Among 12 films that contain titanium, I looked for one with a work function of 2.182 eV to within 0.060 eV, running PBE in the unnamed code on one candidate after the other.

For each candidate, the mean nearest-neighbour distance from earlier calculations is as follows.

<table>
<tr><th>candidate</th><th>crystal structure</th><th>film</th><th>mean nearest-neighbour distance (Å)</th></tr>
<tr><td>Ti2SeS(100)</td><td>Imm2</td><td>10.0 Å</td><td>2.4874</td></tr>
<tr><td>TiAl2Ni(100)</td><td>I4/mmm</td><td>6.5 Å</td><td>2.5827</td></tr>
<tr><td>TiSi2(010)</td><td>Immm</td><td>8.5 Å</td><td>2.6098</td></tr>
<tr><td>TiAl4(11-20)</td><td>R-3m</td><td>7.3 Å</td><td>2.7483</td></tr>
<tr><td>Ti2MnTe6(001)</td><td>–</td><td>8 Å, Ti at the surface</td><td>2.6864</td></tr>
<tr><td>LiTiO2(100)</td><td>I4_1/amd</td><td>8.1 Å</td><td>1.9892</td></tr>
<tr><td>TiV4Si3(101)</td><td>I4/mcm</td><td>4.2 Å</td><td>2.4278</td></tr>
<tr><td>TiN(110)</td><td>rock salt</td><td>9.0 Å</td><td>2.0484</td></tr>
<tr><td>Ti3CN2(10-10)</td><td>P-3m1</td><td>10.5 Å</td><td>2.0197</td></tr>
<tr><td>Ti5Cu2Si3(010)</td><td>–</td><td>9 Å, Cu at the surface</td><td>2.4693</td></tr>
<tr><td>TiNiGe2(010)</td><td>Pmn2_1</td><td>11.8 Å</td><td>2.4884</td></tr>
<tr><td>HfTiSi4(010)</td><td>Amm2</td><td>5.4 Å</td><td>2.5187</td></tr>
</table>

The choice follows a trend seen in earlier results for films that contain titanium: those with a larger mean nearest-neighbour distance mostly have a larger work function as well.

For TiN(110), the first candidate, the result is 3.062 eV. That is too high, so the next pick has a smaller mean nearest-neighbour distance: LiTiO2(100), with 1.9892 Å. It gives 2.141 eV. This is close enough to 2.182 eV, and the search ends here after two runs.